Looking through crystals of three elements for the right maximum zone-centre phonon frequency without LO shift

Which of these 14 crystals of three elements has a maximum zone-centre phonon frequency without LO shift of 666 cm⁻¹, within 40 cm⁻¹? I calculated the maximum zone-centre phonon frequency without LO shift one candidate at a time with PET-OMat-S in UPET.

Earlier calculations give the mean nearest-neighbour distance of every candidate, listed below.

| candidate | structure | mean nearest-neighbour distance (Å) |
|---|---|---|
| Ga5B2N7 | R3m | 1.79 |
| Sn2SeS | Pmm2 | 2.85 |
| La2CuAu | P4/mmm | 3.21 |
| GdFePt | Imma | 2.76 |
| AlCoCu | Imma | 2.49 |
| TiMoH | Cm | 1.86 |
| MnPbO3 | P6_3/mmc | 2.10 |
| Cr3GeO8 | Pmmm | 1.92 |
| MnFe2Co3 | P4/mmm | 2.47 |
| VRu2N3 | P-6 | 1.98 |
| HfTa2N3 | P2/m | 2.21 |
| In4SbP3 | P3m1 | 2.61 |
| NbAl10Mo | R-3 | 2.74 |
| Mn2AlSb | P2_1 | 2.56 |

For crystals of three elements, previous results show the maximum zone-centre phonon frequency without LO shift is mostly lower where the mean nearest-neighbour distance is larger. We use this to pick the next candidate.

I started with TiMoH, which gives a maximum zone-centre phonon frequency without LO shift of 1770 cm⁻¹.

The result is above the target, so the next candidate should have a larger mean nearest-neighbour distance. Sn2SeS has 2.85 Å and comes out at 137 cm⁻¹.

A straight line through the last two results puts the target at a mean nearest-neighbour distance of about 2.53 Å. Among the remaining candidates, Mn2AlSb comes nearest, at 2.56 Å. It gives 335 cm⁻¹.

The last two results, joined by a straight line, point to a mean nearest-neighbour distance of about 2.08 Å. Among the candidates left, MnPbO3 is nearest, with 2.10 Å, and gives 647 cm⁻¹.

That matches the target of 666 cm⁻¹, and the search is done after four runs.